The aim of this search is to identify, among 8 crystals that contain thallium, one whose net spin moment per atom equals 0.11 μB to within 0.02 μB. Each candidate was calculated individually with VASP at the PBE level.

Earlier calculations provide the mean nearest-neighbour distance for every candidate. These values are collected in the following table.

```json
[
  {"candidate": "Nd2Zn3Tl3", "structure": "Pmmm", "mean nearest-neighbour distance (Å)": 3.214},
  {"candidate": "TlFeO3", "structure": "R-3c", "mean nearest-neighbour distance (Å)": 2.033},
  {"candidate": "VTl2CS", "structure": "P-6m2", "mean nearest-neighbour distance (Å)": 2.502},
  {"candidate": "Cs2TlMoF6", "structure": "Fm-3m", "mean nearest-neighbour distance (Å)": 2.401},
  {"candidate": "LiTi4TlO8", "structure": "F-43m", "mean nearest-neighbour distance (Å)": 2.067},
  {"candidate": "K2CrTlF6", "structure": "Fm-3m", "mean nearest-neighbour distance (Å)": 2.260},
  {"candidate": "TlCuC2O6", "structure": "R-3", "mean nearest-neighbour distance (Å)": 1.503},
  {"candidate": "TlCo3N", "structure": "Pm-3m", "mean nearest-neighbour distance (Å)": 2.104}
]
```

Earlier results for crystals that contain thallium show that those with a larger mean nearest-neighbour distance mostly have a larger net spin moment per atom, and this trend was used to guide the choice of candidates. The first candidate is Nd2Zn3Tl3, for which the net spin moment per atom comes out at 0.94 μB. This is too high, so a crystal with a smaller mean nearest-neighbour distance was chosen next: TlFeO3, with a mean nearest-neighbour distance of 2.033 Å. It gives 0.61 μB. Being above the target, this result points to a smaller mean nearest-neighbour distance. TlCuC2O6, with 1.503 Å, was therefore calculated next and gives 0.03 μB. The search ended without success. Judging from the values already computed and from the rule by which candidates were chosen, a suitable crystal would have its mean nearest-neighbour distance in the range 1.503 Å to 2.033 Å. No remaining candidate meets this condition. Of those calculated, TlCuC2O6 came closest, at 0.03 μB.